The aim is to find, among 9 crystals that contain tellurium, a crystal with a band gap of 0.8 eV within 0.1 eV. Candidates are calculated one after another with PBE0 in VASP 6.6.1. Structural relaxation was done beforehand, with PBE+D3(BJ).

The table below lists the mean atomic mass of each candidate, which is already known.

| candidate | mean atomic mass (u) |
|---|---|
| Ga2TeSe (P-6m2) | 86.50 |
| Mo4Te5S3 (Pm) | 93.17 |
| Ga8Te2Se3S3 (P3m1) | 71.63 |
| Ga3InTeSe3 (P3m1) | 86.06 |
| Al4Te2SeS (P3m1) | 59.27 |
| Al8Te2Se3S3 (P3m1) | 50.26 |
| In4Te2SeS (P3m1) | 103.19 |
| GaTlTeSe (P3m1) | 120.17 |
| In8Te2Se3S3 (P3m1) | 94.18 |

Within crystals that contain tellurium, those with a higher mean atomic mass have mostly shown a smaller band gap in earlier results, and this guides the search.

Calculating Al4Te2SeS first gives a band gap of 2.2 eV. The result lies above the target. The next candidate therefore has a higher mean atomic mass: GaTlTeSe, at 120.17 u, which gives 0.4 eV. Next comes In4Te2SeS, whose mean atomic mass of 103.19 u is closest to the linear estimate of 106.64 u. Its result is 1.5 eV. The search ends here without a match. From the results so far and the rule that guided the search, the wanted crystal should have a mean atomic mass between 103.19 u and 120.17 u, but none of the untried candidates falls in that range. The closest result came from GaTlTeSe, at 0.4 eV.